# Which pressure brings the volume per atom of HfTi3O8 (C222) to a set value?

At which pressure does the volume per atom of HfTi3O8 (C222) reach 11.82 Å³, within 0.05 Å³? You answer this with PBEsol calculations in GPAW. You can run the calculation only at 0, 4, 8, 12 and 16 GPa.

A first calculation at 0 GPa gives 12.04 Å³.

So far the result is too high. We know that pressure lowers the volume per atom. This tells us which side to search, and the next run uses 4 GPa, which gives 11.79 Å³.

With 11.79 Å³ at 4 GPa, the target is met, and the search ends after two runs.